Selecting from films with (001) faces that contain oxygen by electron affinity

Among 9 films with (001) faces that contain oxygen, we look for an electron affinity of 3.732 eV, allowing 0.100 eV. Candidates are calculated one after another with LDA in VASP. Earlier calculations give the mean nearest-neighbour distance of each candidate, listed below.

| candidate | crystal structure | film | mean nearest-neighbour distance (Å) |
|---|---|---|---|
| AgTcO4(001) | I4_1/a | 5.5 Å | 1.81 |
| Mg2SO(001) | – | 8 Å, S at the surface | 2.12 |
| TiO2(001) | P4_2/mnm | 5.8 Å | 1.79 |
| TaNO(001) | P2_1/c | 7.6 Å | 1.95 |
| Ba2SnO4(001) | – | 13 Å, Ba at the surface | 2.24 |
| Na4Br2O(001) | I4/mmm | 7.3 Å | 2.46 |
| ZrHfO4(001) | P2_1/c | 10.7 Å | 2.00 |
| ScTaO4(001) | P2/c | 10.1 Å | 1.92 |
| HfO2(001) | rutile | 6.4 Å | 1.93 |

For films with (001) faces that contain oxygen, earlier results suggest that the electron affinity is mostly smaller where the mean nearest-neighbour distance is larger, and the search follows this trend.

The first result, for HfO2(001), is 2.574 eV.

The value is too low, and AgTcO4(001), having a smaller mean nearest-neighbour distance of 1.81 Å, is therefore examined. It gives 5.986 eV.

A linear estimate from the last two points suggests a mean nearest-neighbour distance near 1.89 Å. Of those left, ScTaO4(001), at 1.92 Å, comes closest and yields 3.787 eV.

The search ends here, since this crystal is the one that matches 3.732 eV.